The task is to find the pressure at which the volume per atom of Cd3Ge3B2C2 (P-6m2) reaches 14.887 Å³, within 0.030 Å³. SevenNet-l3i5 calculations in SevenNet 0.13.0 provide the answer. The available runs cover 0, 1.5, 3, 4.5 and 6 GPa and no settings in between.

A first calculation at 0 GPa returns 15.501 Å³. The current result is too high, and pressure lowers the volume per atom. The search therefore tries 1.5 GPa next and obtains 15.307 Å³. A straight line through the last two runs reaches the target at about 4.7 GPa. The nearest available setting is 4.5 GPa, which gives 14.951 Å³. The step helps but does not reach the target. The next run, at 6 GPa, gives 14.784 Å³. The available settings do not include one that hits the target. Settings 4.5 GPa and 6 GPa are adjacent and their results enclose 14.887 Å³, but both miss the tolerance. Setting 4.5 GPa gives the closer value, 14.951 Å³. A straight line through the two results crosses the target at about 5.1 GPa.